**Selection of a crystal from crystals of four elements by its formation energy**

The question is which of 12 crystals of four elements has a formation energy of -0.8541 eV/atom, within 0.0400 eV/atom. The formation energy is calculated with PBEsol in VASP 6.6.1, one candidate at a time. The mean atomic mass is available for all candidates. The table shows it.

```
candidate,structure,mean atomic mass (u)
Mg3SiGe2N6,P31c,28
CsKMgS2,P-4m2,52
Ga2In2Sb3P,Fmm2,96
V2Ga2Fe3Co,R3m,58
LaNiBP,P4/nmm,60
Zr2ZnAl2Ni,C2/m,60
Zn2Cd4Te3S3,C2,88
Ca2ZrSnS6,P2_1/c,48
Ca2MgC3N6,C2/m,19
KLi2CuS2,P-6m2,30
Zr2HfVN4,Pmm2,58
AlGa2InAs4,P-42m,73
```

Earlier results cover crystals of four elements. Within this group, the formation energy is mostly higher when the mean atomic mass is higher. This trend guides the next choice.

The first calculation is for LaNiBP. The result is -0.7491 eV/atom.

The last result is too high. A crystal with a lower mean atomic mass is next. This is CsKMgS2, with a mean atomic mass of 52 u. It gives -0.8521 eV/atom.

The tolerance is met. This crystal is the result of the search.